We sought the crystal among 8 films with (010) faces whose ionisation energy is 5.11 eV, within 0.06 eV. The ionisation energy was calculated for one candidate at a time with HSEsol in the unnamed plane-wave code. The geometries come from an earlier relaxation with PBE. Earlier calculations provide the band gap for every candidate. These values are given in the following table.

```
candidate        crystal structure                    film  band gap (eV)
ScAlIn2N4(010)                  Cm                   8.6 Å            2.0
MgZn2CdO4(010)                Amm2                   8.0 Å            0.6
GaIn2Sb2As(010)                 Cm                   9.0 Å            1.3
SnSiO4(010)                      –  10 Å, O at the surface            2.7
Si3Ge4Sn2C(010)                 Cm                   3.9 Å            1.0
Sc3AlN4(010)                  C2/m                   4.7 Å            1.3
Ta2O5(010)                    Pmmn                  19.7 Å            2.4
Zn2Cd3S5(010)                   Cm                   6.0 Å            2.9
```

Earlier results for films with (010) faces show that those with a larger band gap mostly have a higher ionisation energy. This trend guides the choice of candidates. The first candidate was ScAlIn2N4(010), with an ionisation energy of 5.47 eV. Since the value was above the target, we chose a crystal with a smaller band gap. The choice was GaIn2Sb2As(010), at 1.3 eV, which gave 5.09 eV. It is therefore the crystal that was looked for. The search required two runs.